Calculations with PBEsol, performed in VASP, are used to locate the biaxial strain in the (001) plane at which Mn2ZnCdTe4 (Cm) has a mean nearest-neighbour distance of 2.6933 Å, within 0.0010 Å. Calculations are available only at the following settings: -2, -1, 0, +1 and +2 %.

At -2 %, the starting point, the calculation returns 2.6648 Å. It is well established that stretching a crystal usually moves its atoms apart. As the current result was too low, the setting 0 % was the sensible next choice, and it returned 2.6796 Å. A straight line through the previous two results meets the target at approximately +1.9 %. Running at the nearest available setting, +2 %, gives 2.6939 Å. With this result inside the tolerance, the search is complete after three runs.